We ask at which biaxial strain in the (10-10) plane the density of Ga3NO3 (P6_3/m) reaches 4.89 g/cm³, within 0.01 g/cm³, and answer this with PET-MAD-S 1.6 calculations in UPET 0.3.1. Runs are available at -2.4, -1.2, 0, +1.2 and +2.4 % and at no other settings.

The first run, at +2.4 %, gives 4.83 g/cm³. The value so far is too low. Since stretching a crystal usually lowers its density, the next run moved to 0 %, which gave 4.94 g/cm³. A straight line through the last two runs reaches the target at about +1.1 %. The nearest available setting is +1.2 %, which gives 4.89 g/cm³. This is close enough to 4.89 g/cm³ to satisfy the tolerance, and the search stops at this point.